Searching crystals that contain zinc for a target band gap

This record asks which of 9 crystals that contain zinc has a band gap of 5.2 eV, to within 0.1 eV. The band gap is calculated for one candidate at a time with revPBE in SIESTA 5.4.2.

The candidates and their mean nearest-neighbour distances, as obtained in earlier calculations, are as follows:

| candidate | structure | mean nearest-neighbour distance (Å) |
|---|---|---|
| Mg5ZnO6 | C2/m | 2.15 |
| ZnCd3O4 | Pm-3m | 2.36 |
| Zn2Cd4TeS5 | P3m1 | 2.50 |
| Zn3Cd2TeSe4 | Imm2 | 2.63 |
| MgZnF4 | Cmmm | 2.07 |
| Zn2SnPb | Pm | 2.82 |
| ZnSe | zinc blende | 2.53 |
| MgZnS2 | P3m1 | 2.43 |
| ZnNiRu2 | P4/mmm | 2.62 |

For crystals that contain zinc, earlier results link a larger mean nearest-neighbour distance to a smaller band gap in most cases, so candidates were chosen with this in mind.

First candidate: ZnNiRu2, 0.0 eV. To bring the value up, a candidate with a smaller mean nearest-neighbour distance is needed. MgZnF4, whose mean nearest-neighbour distance is 2.07 Å, gives 5.1 eV. The search ends with this crystal, whose result is within the tolerance.